Goal: a band gap of 0.57 eV, within 0.10 eV. Candidates: 15 crystals of space group R3. Method: PBE in CP2K, one candidate per run. We already have the formation energy of each candidate from earlier calculations. They are listed below.

| candidate | formation energy (eV/atom) |
|---|---|
| Cd2GeSnO6 | -1.2209 |
| Mg2TiGeO6 | -2.4441 |
| TiNi4Si3 | -0.4420 |
| HfZn2SnO6 | -2.0238 |
| CaSc2SnO6 | -2.8050 |
| InFeBi2O6 | -1.1585 |
| Al3Pd4Si | -0.7749 |
| Ge3Sn3N8 | 0.3163 |
| Al4CoNi3 | -0.5678 |
| MgTi2GeO6 | -2.5256 |
| In6SbAs4P | -0.1881 |
| Ir8Si7Ge | -0.4717 |
| Sc2GaInSe6 | -0.9959 |
| ScGa2InO6 | -2.1060 |
| CaSc2ZrO6 | -3.4023 |

The rule for crystals of space group R3 is simple. A higher formation energy mostly comes with a smaller band gap. So formation energy guides the search. First candidate: Mg2TiGeO6. Result: 3.13 eV. That is too high. So a crystal with a higher formation energy is next: Al4CoNi3, with -0.5678 eV/atom. It gives 0.00 eV. A linear estimate from the last two results gives a formation energy of about -0.9095 eV/atom. The closest remaining candidate is Sc2GaInSe6 (-0.9959 eV/atom). Its result is 0.29 eV. The last two results give a straight line. The target lies at a formation energy of about -1.4092 eV/atom. Of the candidates left, Cd2GeSnO6 is closest (-1.2209 eV/atom). It gives 0.50 eV. The result meets 0.57 eV. This is the crystal we sought, found after four runs.